**Choosing a crystal with a set work function from a group of single layers**

Among 11 single layers, the aim was to find one with a work function of 4.894 eV, within 0.060 eV. Each candidate was calculated separately with PBE+D3(BJ) in VASP. Before the search, the mean nearest-neighbour distance of each candidate was collected from earlier calculations:

| candidate | mean nearest-neighbour distance (Å) |
|---|---|
| Mo3Se4 | 2.535 |
| HfVS4 | 2.418 |
| WSe2 | 2.539 |
| PtTe | 2.604 |
| Ta2NiS5 | 2.343 |
| La2PI2 | 3.076 |
| VRhGe2Te6 | 2.597 |
| In3Te4 | 2.937 |
| InAsS4 | 2.448 |
| LaNdBr4 | 3.139 |
| HfNbSe4 | 2.624 |

For single layers, earlier results had shown that a larger mean nearest-neighbour distance mostly went with a smaller work function. The next candidate was chosen with this in mind.

I started with LaNdBr4, which gave 3.876 eV. The value was too low. The next candidate therefore had a smaller mean nearest-neighbour distance: HfNbSe4, with 2.624 Å, which gave 4.969 eV. The value was too high. The next candidate therefore had a larger mean nearest-neighbour distance: In3Te4, with 2.937 Å, which gave 4.917 eV. Since this was close enough to 4.894 eV, this crystal was the one looked for and the search ended after three runs.